Our target is an in-plane stress of -2.9 GPa for TiSO5 (Pnma), with a tolerance of 0.3 GPa. The quantity to vary is the biaxial strain in the (001) plane. Calculations are done with PET-OMAD-S in UPET. The allowed settings are -1.6, -0.8, +0.8 and +1.6 %, and no others.

We begin at +0.8 %. The result is 1.3 GPa.

We have a value that is too high. It is known that more stretching needs more tensile stress. That points the search toward -1.6 %. With -1.6 % we obtain -3.0 GPa.

The result agrees with the target -2.9 GPa within the tolerance. We stop after two runs.

Interpolation between the calculated points gives about -1.544 % for exactly -2.9 GPa.